## Finding the biaxial strain in the (110) plane that gives ZnCdTe2 (P-4m2) a chosen mean nearest-neighbour distance

The question for ZnCdTe2 (P-4m2) is at which biaxial strain in the (110) plane its mean nearest-neighbour distance reaches 2.713 Å, within 0.002 Å. We answer it with r2SCAN calculations in the unnamed code. It is worth keeping in mind that the runs are limited to a fixed set of settings, namely -2.4, -1.2, 0, +1.2 and +2.4 %.

We start at 0 % and obtain 2.708 Å. Our current result is too low. We know from physics that stretching a crystal usually moves its atoms apart. This points to +1.2 % as the next setting, and the calculation gives 2.716 Å. The search therefore ends without a setting that reaches the target within the tolerance. The results for 0 % and +1.2 %, which sit next to each other in the range, bracket the target of 2.713 Å, but both lie outside the tolerance. The best we can report is +1.2 %, with 2.716 Å, and a linear interpolation places the target at roughly +0.7 %.